I tried to identify which of 11 crystals of space group P4mm has a density matching 4.35 g/cm³ within 0.20 g/cm³. For this I ran PBEsol calculations in ABINIT, one candidate at a time.

The table below lists the mean atomic mass of each candidate, which was already known.

\begin{tabular}{lr}
\hline
candidate & mean atomic mass (u) \\
\hline
RbNbO3 & 45.3 \\
LiNbO3 & 29.6 \\
BaTiO3 & 46.6 \\
ZrTiPb2O6 & 64.9 \\
Sr2ZrPbO6 & 57.0 \\
KNbO3 & 36.0 \\
PbZrO3 & 69.3 \\
YScAl2N4 & 30.5 \\
AgNbO3 & 49.8 \\
CsRbBrCl & 83.4 \\
NaNbO3 & 32.8 \\
\hline
\end{tabular}

My choice was guided by a trend in earlier results for crystals of space group P4mm: those with a higher mean atomic mass mostly also have a higher density.

I began the search with ZrTiPb2O6 and obtained 7.98 g/cm³.

Because the result was too high, I looked for a lower mean atomic mass and chose LiNbO3 at 29.6 u. I got 3.96 g/cm³.

Using the last two results for a linear estimate, I expected the target at a mean atomic mass of about 33.0 u. Among the remaining crystals, NaNbO3 with 32.8 u was the nearest, and its result was 4.40 g/cm³.

This crystal matches the target of 4.35 g/cm³ within the tolerance, which ended my search.